Among 9 crystals that contain selenium, we want one with a band gap of 0.63 eV, give or take 0.08 eV. The calculations use PBEsol+D3(BJ) in VASP 6.6.1 and treat one candidate per run. For every candidate, the mean atomic mass is known beforehand and given below.

| candidate | structure | mean atomic mass (u) |
|---|---|---|
| Mg5TeSe4 | I-4m2 | 56.5 |
| CdSe | wurtzite | 95.7 |
| HgSe | wurtzite | 139.8 |
| BiSbTe2Se | C2/m | 133.0 |
| Mg2ZnCdSeS3 | Cm | 50.2 |
| In2SeS | R3m | 85.2 |
| Cd4TeSe2S | P-42m | 95.9 |
| InSe | P6_3/mmc | 96.9 |
| InCuSe2 | P-4m2 | 84.1 |

For crystals that contain selenium, earlier results suggest that the band gap is mostly smaller when the mean atomic mass is higher. The choice of candidates follows this trend.

1. For the first candidate, Mg2ZnCdSeS3, the calculation gives 2.08 eV.
2. The target lies below this result, so the search continues with InSe, which has a higher mean atomic mass of 96.9 u. It yields 0.42 eV.
3. From a straight line through the last two points, the target should lie near a mean atomic mass of 91.0 u. Among the remaining candidates, CdSe (95.7 u) is closest, and it yields 0.59 eV.

That settles it after three runs: this crystal is the one we were looking for.